Calculations with PBE in VASP 6.6.1 were made one candidate at a time to find which of 12 crystals that contain iron had a formation energy of -2.60 eV/atom, with a tolerance of 0.10 eV/atom. For each candidate, the mean nearest-neighbour distance was available from previous calculations, as the table shows.

```
candidate    structure  mean nearest-neighbour distance (Å)
CaFe4HgO8          R3m                               1.9890
MgFeO3             R-3                               1.9195
Ti2FeSnC        P4/mmm                               2.2092
Li3FeF6            R-3                               1.9406
Fe3NiAg2Pt6       C2/m                               2.6714
BaFe2S3           Cmcm                               2.3445
FeNiAuPt          Pmmm                               2.6709
SrFeRuPbO6       F-43m                               2.1360
La2MnFeO6       P4/mmm                               2.0911
Fe2CoAu           Pmmm                               2.4803
Ti2FeRuO6           R3                               1.9571
Fe3Si            Pm-3n                               2.3193
```

The selection was guided by earlier results for crystals that contain iron, in which the formation energy was mostly higher where the mean nearest-neighbour distance was larger.

The first candidate was SrFeRuPbO6, whose formation energy came out at -1.48 eV/atom. The value lay above the target. The next candidate therefore had a smaller mean nearest-neighbour distance: Li3FeF6, with 1.9406 Å, which gave -2.65 eV/atom. This crystal was therefore the one sought, and the search ended after two runs.